Which of 8 single layers has an in-plane Young's modulus of 67.3 N/m, within 3.0 N/m? I calculated the in-plane Young's modulus for one candidate at a time, using PET-OMAD-S in UPET.

Below is the mean nearest-neighbour distance of each candidate, taken from earlier calculations.

| candidate | mean nearest-neighbour distance (Å) |
|---|---|
| MgTiO3 | 1.91 |
| PtS2 | 2.37 |
| WSe2 | 2.52 |
| ReTeSe | 2.58 |
| TiGeO3 | 1.94 |
| Bi4Te3Se2S | 2.96 |
| PbCl2 | 2.90 |
| Sc2GeS4 | 2.48 |

In earlier results for single layers, the in-plane Young's modulus was mostly lower where the mean nearest-neighbour distance was larger. I took this as the guide for the search. The search begins with MgTiO3, whose in-plane Young's modulus is 101.3 N/m. The result is above the target, so I took PtS2, with a larger mean nearest-neighbour distance of 2.37 Å. It gives 66.3 N/m. That meets the target of 67.3 N/m, and the search stops after two runs.